This part of the report searches for the biaxial strain in the (0001) plane that gives Mg2Ga3InO8 (R-3m) a density of 5.289 g/cm³, within 0.010 g/cm³, based on calculations with PBEsol in VASP 6.6.1. Only the settings -1.6, -0.8, 0, +0.8 and +1.6 % were available for the runs.

A first run was made at 0 % and gave 5.377 g/cm³. Physics gives a clear hint here: stretching a crystal usually lowers its density. With the value too high, the next setting to try was +0.8 %, and it produced 5.319 g/cm³. Since the last change moved the value the right way but not far enough, I went further to +1.6 %, where the result is 5.262 g/cm³. Neither +0.8 % nor +1.6 % meets the tolerance, although the target of 5.289 g/cm³ lies between their results and the two settings are neighbours. The closest result is 5.262 g/cm³, from +1.6 %. Drawing a straight line between both results gives about +1.22 % for the target.

The following table brings together each of these runs, listed in the order they were done.

\begin{tabular}{lr}
\hline
strain (\%) & density (g/cm³) \\
\hline
0 & 5.377 \\
0.8 & 5.319 \\
1.6 & 5.262 \\
\hline
\end{tabular}